I searched for the strain along [110] under uniaxial stress that gave GaP (zinc blende) a mean nearest-neighbour distance of 2.3692 Å within 0.0002 Å, calculating each setting with PBE+D3 in VASP. Only the settings -2, -1, 0, +1 and +2 % were available for runs, so I could not check anything in between.

I started at 0 %, which gave 2.3686 Å. Since stretching a crystal usually moves its atoms apart and the current value was too low, the next run went to +2 %. That run gave 2.3699 Å. Drawing a straight line through the last two results put the target at roughly +0.9 %, so I ran the closest available setting, +1 %. It gave 2.3693 Å. The result was within the tolerance, which ended the search after three runs.